Which of the crystals of three elements has the band gap we want

Which of 13 crystals of three elements has a band gap of 3.0 eV, within 0.1 eV? To find out, we run PBEsol calculations in ABINIT 10.8.3, one candidate per run. We can write down the formation energy for each candidate, since earlier calculations already give it:

| candidate | formation energy (eV/atom) |
|---|---|
| Li8ZrO6 (R-3) | -2.26 |
| Ca3PN (Pnma) | -1.15 |
| TaNbN2 (P-6m2) | -1.38 |
| SiGe2Sn3 (P3m1) | 0.07 |
| ScTaO4 (Pc) | -3.27 |
| W2SiC (P-6m2) | -0.06 |
| LuGa3O6 (Cm) | -2.30 |
| Si4SnC5 (Imm2) | -0.01 |
| LiAgSe (P2_1) | -0.62 |
| In4SeS3 (Pm) | -0.52 |
| LiNbS3 (P4mm) | -0.85 |
| Li3AuO (Pm-3m) | -1.17 |
| SiGeS4 (I-4) | -0.50 |

Going by earlier results for crystals of three elements, those whose formation energy is higher mostly have a band gap that is smaller. That steers the next pick. The search opens with Ca3PN, with a band gap of 1.2 eV. Below the target. Next is LuGa3O6, whose formation energy is lower at -2.30 eV/atom, giving 2.3 eV. From a straight line through the last two results, we'd want a formation energy around -3.03 eV/atom. That points to ScTaO4 (-3.27 eV/atom), with a result of 3.0 eV. That matches 3.0 eV, so the search ends here after three runs.